**Finding the strain along [001] under uniaxial stress that gives BaTi2PbO6 (Amm2) its desired uniaxial stress**

The aim here is to find the strain along [001] under uniaxial stress at which BaTi2PbO6 (Amm2) attains a uniaxial stress of −1.990 GPa, to within 0.200 GPa. The answer comes from calculations with MACE-MPA-0, run in MACE 0.3.16. Within this study, a crystal can be computed at -1.6, -0.8, +0.8 and +1.6 % only.

The first run, at −0.8 %, gives −0.975 GPa.

It is well established that more stretching needs more tensile stress. As the current result was too high, the setting −1.6 % was the sensible next choice, and it returned −2.052 GPa. The value is acceptably close to −1.990 GPa, and no further runs are required.